Calculations with PBEsol in VASP 6.6.1 are used to find the thickness of a film with (010) faces at which the mean nearest-neighbour distance of RuTe2 (Pnnm) comes to 2.582 Å, allowing a deviation of 0.001 Å. The available settings are restricted to 6.4, 9.6, 12.8 and 16 Å, and no intermediate values can be computed.

Starting at 6.4 Å, one obtains 2.557 Å. The next run uses 9.6 Å and gives 2.561 Å. It was chosen because the first run, at a setting at one end of the range, had given a value that was too low, which left only settings on one side. Although the change moved toward the target, it fell short, so the search proceeds further, to 12.8 Å. The result there is 2.575 Å. The last step went in the right direction but not far enough. The next run, at 16 Å, gives 2.582 Å. This value lies within the tolerance, so no further runs are needed.